We search among 15 crystals of three elements for one with a volume per atom of 19.1 Å³. A difference of 0.8 Å³ is allowed. Each candidate is calculated in turn with r2SCAN in GPAW.

The known values of the mean atomic mass are these:

```
candidate  structure  mean atomic mass (u)
Al3Cu2Ir        Cmmm                 66.71
LaPd2Ge2      I4/mmm                 99.40
Pd5Pt3Si8         Pm                 83.88
Ge7TeSe6        C2/m                 79.27
HfGeO4        P6_3mc                 52.52
Na2MgPb     P6_3/mmc                 69.37
MgAl2S4       spinel                 29.50
MgSc2C2        P-3m1                 27.65
Nb2Cd3Bi4      P-43m                151.00
CaWO4         I4_1/a                 47.99
TaNbW2          P2/m                160.38
V12AlSn3        Pmmm                 62.15
B4AsN3         P-43m                 20.02
Si2Ge9Sn          Cm                 69.05
AlFeO3           R3c                 26.16
```

The mean atomic mass helps us here. In earlier results for crystals of three elements, crystals with a higher mean atomic mass mostly also had a larger volume per atom.

1. The search begins with Pd5Pt3Si8, which gives 15.0 Å³.
2. Too low. We need a higher mean atomic mass, so we take LaPd2Ge2 (99.40 u). It gives 19.5 Å³.

It is within the tolerance, so the search ends with this crystal.